# The minimum direct gap of crystals of space group R3 and a search for a target value

We have 8 crystals of space group R3 to choose from. We want one with a minimum direct gap of 4.32 eV, give or take 0.20 eV. Each candidate is calculated in turn with PBE in VASP.

The table below gives the known mean atomic mass of each candidate.

```
candidate   mean atomic mass (u)
YAlO3                       32.8
MgCdPb2O6                   64.7
Sc3GaIn2N6                  43.2
Na3TaH6O7                   21.6
Al3GaO6                     24.7
LuAl2BiO6                   53.4
Ga6AsP5                     54.0
Al2Te3                      87.4
```

Among crystals of space group R3, a higher mean atomic mass mostly goes with a smaller minimum direct gap, according to earlier results. That helps us pick the next candidate.

We begin with Sc3GaIn2N6 and get 1.56 eV.

Too low. The next candidate should have a lower mean atomic mass. We choose Na3TaH6O7, whose mean atomic mass is 21.6 u, and get 4.64 eV.

Draw a straight line through the last two results. It reaches the target near a mean atomic mass of 23.8 u. The closest remaining candidate is Al3GaO6 (24.7 u), and it gives 4.61 eV.

This is too high, so we go to a crystal with a higher mean atomic mass. That is YAlO3, with 32.8 u. Its result is 4.24 eV.

This is the crystal we were looking for.